**Setting the mean nearest-neighbour distance of Fe3PO7 (R3m) by varying the biaxial strain in the (0001) plane**

The mean nearest-neighbour distance of Fe3PO7 (R3m) depends on the biaxial strain in the (0001) plane. Runs with PET-OMat-S in UPET 0.3.1 are used to find where it comes to 1.7495 Å, within 0.0009 Å. Runs can only be done at -2.4, -1.2, 0, +1.2 and +2.4 %. Nothing in between is available.

At 0 %, the first calculation yields 1.7583 Å.

We know that stretching a crystal usually moves its atoms apart. With the value so far too high, the next setting to try is -1.2 %. It gives 1.7539 Å.

A straight line through the last two runs reaches the target at about -2.4 %. The nearest available setting is -2.4 %, which gives 1.7499 Å.

That is close enough to the target of 1.7495 Å, so the search stops here after three runs.